The target is a uniaxial stress of 0.051 GPa ± 0.008 GPa for Al2Au (antifluorite). The required strain along [001] under uniaxial stress is found from PET-OMat-S runs in UPET. The accessible settings are restricted to -1.6, -0.8, +0.8 and +1.6 %.

A first calculation at +1.6 % yields -0.214 GPa. The first run, at an extreme setting, gave a value too low, so only settings on one side remain. +0.8 % is next and gives -0.115 GPa. Linear estimation puts the target at about -0.54 %. The nearest setting available is -0.8 %, giving 0.034 GPa. The step went the right way but not far enough, so -1.6 % follows. It gives 0.054 GPa. This is within tolerance, and the search ends. Interpolated, the setting for exactly 0.051 GPa is about -1.480 %.